The maximum zone-centre vibration frequency of GaAs (zinc blende) is calculated at several values of share of Ga replaced by Al with PBEsol in GPAW, until it reaches 385.8 cm⁻¹ to within 5.0 cm⁻¹. Calculations are available only at 0, 25, 50, 75 and 100 %.

At 25 %, the first calculation gives 354.2 cm⁻¹. The value is below the target. One run alone does not indicate the direction, so a second is made at 50 %, giving 367.5 cm⁻¹. A straight line through the last two runs reaches the target at about 84 %. The nearest available setting is 75 %, which gives 371.9 cm⁻¹. The change was in the right direction but insufficient. At 100 %, further along, the result is 383.4 cm⁻¹. As this is within the tolerance around the target, the search ends.